We look for the pressure that gives Ta (bcc) a Fermi velocity of 6.549 ×10⁵ m/s, within 0.030 ×10⁵ m/s. Each run is an r2SCAN calculation in GPAW 26.7.0. Only the settings 0, 4, 8, 12 and 16 GPa can be used for the runs.

The first run is at 8 GPa. It gives 6.411 ×10⁵ m/s.

Too low. With only one run, the direction is unknown. So we try 0 GPa next and get 6.130 ×10⁵ m/s.

From the last two runs, a straight line points to about 11.9 GPa. We use 12 GPa, the nearest available setting. The result is 6.545 ×10⁵ m/s.

This lies within the tolerance. The search took three runs.

Here are all the runs, listed in the order in which they were done.

| pressure (GPa) | mean Fermi velocity (×10⁵ m/s) |
|---|---|
| 8 | 6.411 |
| 0 | 6.130 |
| 12 | 6.545 |